TiCd (P4/nmm): volume per atom against biaxial strain in the (001) plane

Task: find the biaxial strain in the (001) plane at which TiCd (P4/nmm) has a volume per atom of 18.48 Å³, within 0.02 Å³. The runs use PBEsol in the unnamed plane-wave code. The available settings are 0, +1, +2 and +3 %, and no others.

First run: +3 %. Result: 18.61 Å³. So far the value is too high. Since stretching a crystal usually gives it more volume, we move to +1 %. The result is 18.36 Å³. From the last two runs, a straight line puts the target at about +2.0 %. The nearest setting is +2 %. There we get 18.49 Å³. This meets the target 18.48 Å³. No further runs are needed.